We search 10 crystals that contain zirconium for a bulk modulus of 265.48 GPa, within 6.00 GPa, and calculate the bulk modulus for one candidate at a time with PET-OMat-S in UPET. Earlier calculations supply the formation energy for all candidates, and I list them here.

| candidate | structure | formation energy (eV/atom) |
|---|---|---|
| Zr4In2CN | P-3m1 | -0.93 |
| Zr3Ge3N8 | R-3m | -0.60 |
| ZrHfPd2Sn2 | P-4m2 | -0.76 |
| LiZrSiP | P4/nmm | -0.87 |
| ZrHfTiAlN | Amm2 | -0.99 |
| ZrMoN2 | P-6 | -1.03 |
| ZrGeSnC | P3m1 | 0.36 |
| Zr2Hf2CN3 | R-3m | -1.62 |
| ZrWN | P3m1 | -0.67 |
| Zr3Hf2C5 | R-3m | -0.95 |

Earlier results for crystals that contain zirconium show that those with a higher formation energy mostly have a lower bulk modulus. I use this to guide the choice.

1. Our first calculation treats Zr3Hf2C5 and gives a bulk modulus of 224.72 GPa.
2. With the result below the target, we turn to a lower formation energy. The candidate ZrMoN2 has a formation energy of -1.03 eV/atom and gives 261.71 GPa.

This matches 265.48 GPa within the tolerance, so the search ends here after two runs.